Using PBE+D3(BJ) in the unnamed code, we determine at which biaxial strain in the (001) plane the minimum optical phonon frequency of SnO (P4/nmm) comes to 104.2 cm⁻¹, within 0.5 cm⁻¹. For this question, results exist at 0, +1.2, +2.4 and +3.6 % only.

We begin at 0 %, where the calculation gives 110.2 cm⁻¹. The search began at one boundary of the settings, where the value proved too high. Moving to the only side left, it tries +1.2 % and finds 107.2 cm⁻¹. A linear estimate from the last two results puts the target near +2.4 %. We run the closest available setting, +2.4 %, and obtain 104.0 cm⁻¹. The value is within the tolerance, which completes the search after three runs.